# Finding the strain along [010] under uniaxial stress at which ScNbN2O (Cmmm) has a desired mean nearest-neighbour distance

This study addressed the strain along [010] under uniaxial stress required for a mean nearest-neighbour distance of 1.939 Å in ScNbN2O (Cmmm), within 0.001 Å. The mean nearest-neighbour distance was calculated with PET-OMAD-S using UPET. Only the settings -1, 0, +1 and +2 % were available for the calculations.

At +2 %, the initial run resulted in 1.948 Å. The value obtained so far was too high. Since stretching a crystal usually moves its atoms apart, the search moved to +1 %, which gave 1.943 Å. A straight line through the last two runs reached the target at about +0.2 %. The nearest available setting, 0 %, gave 1.939 Å. With this value within the tolerance, the search ended.